**Finding the share of Se replaced by Te at which As2Se3 (single layer) has a desired band gap**

To establish the share of Se replaced by Te at which the band gap of As2Se3 (single layer) equaled 1.251 eV to within 0.030 eV, a series of PBEsol calculations was run in VASP 6.6.1. Only the settings 0, 16.7, 50 and 100 % were available for the calculations.

A first calculation was performed at 50 % and yielded 0.985 eV. As the value lay below the target and its dependence on the setting was not yet known, a second point at 0 % was calculated. It gave 1.375 eV. Drawing a straight line through the last two points gave an estimate of about 16 %. The nearest available setting was 16.7 %, which gave 1.239 eV. This value fell within the tolerance, so the search was concluded after three runs.

Each run reported above appears in the table below, listed in the order in which it was made.

```json
[
  {"share replaced (%)": 50, "band gap (eV)": 0.985},
  {"share replaced (%)": 0, "band gap (eV)": 1.375},
  {"share replaced (%)": 16.7, "band gap (eV)": 1.239}
]
```